For ZnGeO3 (R3c), we want a uniaxial stress of -6.177 GPa (within 0.600 GPa) and ask which strain along [11-20] under uniaxial stress gives it. Calculations with PBEsol in VASP were used to find out. The runs were limited to -2, -1, +1 and +2 %, so no other settings were available to us.

The run at +1 % comes out at 3.001 GPa.
Our current value is too high. From physics we expect that more stretching needs more tensile stress. Following that, we chose -1 %, and it gave -3.049 GPa.
Following a straight line through the two latest points, the target should be at roughly -2.0 %. At -2 %, the closest setting available, we get -6.129 GPa.
This meets the target of -6.177 GPa within the tolerance, which ends the search.